## Screening crystals that contain niobium by shear modulus

Out of 11 crystals that contain niobium, we look for one with a shear modulus of 158.07 GPa, within 6.00 GPa, and compute the shear modulus one candidate at a time with PET-OMAD-S in UPET.

The table below collects the mean nearest-neighbour distance of each candidate, as earlier calculations give it.

```
candidate           mean nearest-neighbour distance (Å)
Hf5Nb2N7 (C2/m)                                  2.2010
HfNbWC3 (P3m1)                                   2.2141
Hf3NbAlSi3 (Pm)                                  2.5597
NbAu3Se2S2 (Cmm2)                                2.4273
Ta2NbMoC2 (P3m1)                                 2.1541
Ti2NbCN2 (P3m1)                                  2.1189
TaNb2VAs2P2 (Pmm2)                               2.4902
TiNbB4 (P6/mmm)                                  1.9736
TaNbTe5 (Pm)                                     2.6761
Ta2NbN3 (P-6)                                    2.0772
Ti2NbVPdSi3 (Pmmm)                               2.5944
```

Among crystals that contain niobium, a larger mean nearest-neighbour distance mostly goes with a lower shear modulus, judging by earlier results. That guides our choice here.

Our first calculation, for Hf5Nb2N7, gives a shear modulus of 145.01 GPa. That lands too low. We choose Ta2NbMoC2, which has a smaller mean nearest-neighbour distance of 2.1541 Å, and get 95.74 GPa. The rule of thumb fails for Ta2NbMoC2, whose result moves away from the target. We note that mean nearest-neighbour distance isn't all that counts and keep going. Since we're below the target, we try Ta2NbN3, with its smaller mean nearest-neighbour distance of 2.0772 Å. It gives 167.61 GPa. A straight line through the last two results aims at a mean nearest-neighbour distance near 2.0874 Å. So we run Ti2NbCN2, whose mean nearest-neighbour distance of 2.1189 Å is the closest left, and get 161.31 GPa. That matches what we want, so this crystal is our answer.